We look for a crystal among 11 crystals of space group Cm that contain antimony with a formation energy of -0.143 eV/atom, to within 0.009 eV/atom. Each run covers one candidate, with SevenNet-l3i5 in SevenNet. The mean atomic mass is available for all candidates:

```json
[
  {"candidate": "Bi3Sb5", "mean atomic mass (u)": 154.47},
  {"candidate": "AlGa2InSb2As2", "mean atomic mass (u)": 84.33},
  {"candidate": "Ga5InSb3As2P", "mean atomic mass (u)": 84.13},
  {"candidate": "HfSnPb4Sb2O13", "mean atomic mass (u)": 75.12},
  {"candidate": "AlGa4SbAsP3", "mean atomic mass (u)": 59.55},
  {"candidate": "Al3Ga2InSb6", "mean atomic mass (u)": 88.81},
  {"candidate": "Al2Ga2InSbAs4", "mean atomic mass (u)": 72.97},
  {"candidate": "AlGa2InSbAs3", "mean atomic mass (u)": 78.47},
  {"candidate": "In7SbAs2P4", "mean atomic mass (u)": 85.66},
  {"candidate": "Ga5InSb3AsP2", "mean atomic mass (u)": 80.47},
  {"candidate": "In3Sb2As", "mean atomic mass (u)": 110.48}
]
```

Earlier results for crystals of space group Cm that contain antimony show that those with a higher mean atomic mass mostly have a higher formation energy. This guides the choice.

1. The first calculation, for AlGa2InSb2As2, gives -0.237 eV/atom.
2. Below target. The next candidate, Al3Ga2InSb6, has a higher mean atomic mass of 88.81 u and gives -0.148 eV/atom.

With the target, -0.143 eV/atom, met, this is the crystal sought. The search ends after two runs.